The question for this entry: which of 10 crystals that contain silicon has a maximum lasting d-shell moment of 0.13 μB, within 0.01 μB? We calculate the maximum lasting d-shell moment with PBEsol+DMFT in w2dynamics 1.1.5 on the bands of Quantum ESPRESSO 7.5, one candidate at a time. The atomic positions and cell shapes used here were obtained earlier with r2SCAN. The calculations assume a paramagnet at 600 K.

The following table collects the maximum instantaneous d-shell moment of the candidates from earlier calculations.

| candidate | structure | max. instantaneous moment of a d shell (μB) |
|---|---|---|
| TiWSi2C4 | P3m1 | 1.5 |
| NbSiC2 | P6_3mc | 1.6 |
| Ti3MoSi2 | Fmm2 | 1.8 |
| MoSiGe | P3_212 | 1.7 |
| Ti2VSi4Ge2 | C222 | 1.9 |
| VWSiC | Pmm2 | 1.8 |
| ZrTa2MoSi2 | Fmm2 | 1.8 |
| TiWSiC3 | P3m1 | 1.5 |
| TiTa2SiC4 | P3m1 | 1.5 |
| NiSiGe | P4/nmm | 1.0 |

Earlier results tell us that for crystals that contain silicon, the maximum lasting d-shell moment is mostly larger when the maximum instantaneous d-shell moment is larger. That guides the choice here. First up is TiWSi2C4, with a result of 0.09 μB. That is too low, so next we take a crystal with a larger maximum instantaneous d-shell moment: MoSiGe, whose maximum instantaneous d-shell moment is 1.7 μB. It gives 0.06 μB. With MoSiGe we went further from the target instead of closer. The maximum instantaneous d-shell moment clearly does not decide everything, but we continue. Since we fell short, we look for a larger maximum instantaneous d-shell moment. Ti2VSi4Ge2, at 1.9 μB, gives 0.13 μB. Ti2VSi4Ge2 gives 0.13 μB, within tolerance. We needed three runs to find it.